### Finding the pressure that gives Cu3Pt (Cu3Au type) the wanted Grüneisen parameter

At which pressure does the Grüneisen parameter of Cu3Pt (Cu3Au type) come to 2.22, within 0.02? Calculations with PET-OMAD-S in UPET answer this. For this exercise, the available settings are limited to 0, 1.5, 3 and 4.5 GPa.

We start at 0 GPa and obtain 2.37. Since the starting setting was an extreme one and its result came out too high, the search can only move in one direction. Trying 3 GPa gives 2.07.

From a linear estimate based on the last two runs, the target lies near 1.5 GPa. The closest setting we can use is 1.5 GPa, giving 2.22. Since this is within the tolerance, no further runs are needed. In total the search took three runs.